For W2MoSi3Ge3 (I4mm), we search for the biaxial strain in the (001) plane that brings the strain normal to the plane to −0.6 %. A result within 0.1 % counts as a match. The method is PET-MAD-S 1.6, and the program is UPET. The runs are limited to -2, -1, +1 and +2 %.

The first result, at +1 %, is −0.3 %. The value so far is too high. We know that a crystal that is stretched in a plane usually gets thinner across it. So the next run used +2 %. It gave −0.6 %. This is within the tolerance, and the search is finished.